We want to know at which strain along a shortest lattice vector under uniaxial stress the mean nearest-neighbour distance of W2Se3S (single layer) comes to 2.465 Å, allowing 0.001 Å either way. Stillinger-Weber calculations in LAMMPS will tell us. The available runs cover 0, +1, +2 and +3 %, and no other settings.

At +3 %, the first calculation gives 2.467 Å. We move to +2 %, since the value so far is too high and stretching a crystal usually moves its atoms apart. This run gives 2.465 Å. That is close enough to the target of 2.465 Å, and we stop after two runs.